Finding the shear strain between [1-100] and [0001] that gives TaW2Mo2C5 (P3m1) a chosen mean nearest-neighbour distance

In this example we want to find the shear strain between [1-100] and [0001] at which the mean nearest-neighbour distance of TaW2Mo2C5 (P3m1) comes to 2.16 Å, within 0.01 Å. We answer this with calculations using PBE in the unnamed code. Only 0, +1.5, +3 and +4.5 % are available as settings for the runs, and any answer must be chosen from among them.

We begin with a first run at 0 %, which gives 2.20 Å. Since the first run sat at the edge of the available settings and its value was too high, all remaining candidates lie on one side. Of these, +1.5 % comes next, and it gives 2.19 Å.

The value moved toward the target without reaching it, so we take a further step to +3 %. The result is 2.18 Å. That step helped, though not enough. Going further, to +4.5 %, we get 2.16 Å. This is close enough to 2.16 Å to count as a match, so no further runs are needed. In total we made four runs.

Before moving on, let us collect the runs we have just described in one table, keeping the order in which they were done.

```
strain (%)	mean nearest-neighbour distance (Å)
0	2.20
1.5	2.19
3	2.18
4.5	2.16
```